Target: a shear modulus of 47.25 GPa, within 2.00 GPa, among 10 crystals of space group Amm2 that contain silicon. Candidates are run one by one with PBEsol in VASP. The table lists the mean nearest-neighbour distance of every candidate, taken from earlier calculations.

| candidate | mean nearest-neighbour distance (Å) |
|---|---|
| HfSi3C4 | 1.920 |
| ZrSi3C4 | 1.922 |
| Si5Ge3 | 2.373 |
| La2InSi | 2.961 |
| La2ZnSi | 2.825 |
| NiPt5Si3 | 2.390 |
| La2SiGe | 2.844 |
| BaSiO3 | 1.863 |
| Si7Ge | 2.357 |
| Si3SnC4 | 1.915 |

Earlier results show a pattern for crystals of space group Amm2 that contain silicon. Those with a larger mean nearest-neighbour distance mostly have a lower shear modulus, which guides the next pick.

First: HfSi3C4, with a shear modulus of 90.54 GPa. Too high. Next comes NiPt5Si3, with a larger mean nearest-neighbour distance of 2.390 Å, giving 46.95 GPa. That matches the target of 47.25 GPa, so this is the crystal sought. The search ends after two runs.